# Share of F replaced by H needed for a chosen volume per atom in SrF2 (fluorite)

For SrF2 (fluorite), we look for the share of F replaced by H that brings the volume per atom to 16.461 Å³, to within 0.009 Å³, using PBE+D3(BJ) calculations in CP2K 2026.2. Runs can be done only at 0, 37.5, 50, 87.5 and 100 %, and at no other settings.

First up is 87.5 %, giving 16.408 Å³. The result falls short of the target. To see which way to go, a second run at 37.5 % follows, giving 16.490 Å³.

A linear estimate from the last two runs points to about 55 %. The closest setting we can use is 50 %, and it gives 16.456 Å³. This result is within tolerance, and the search is done.

For reference, the runs described so far are collected below in the order in which they were made.

```
share replaced (%)  volume per atom (Å³)
87.5                              16.408
37.5                              16.490
50                                16.456
```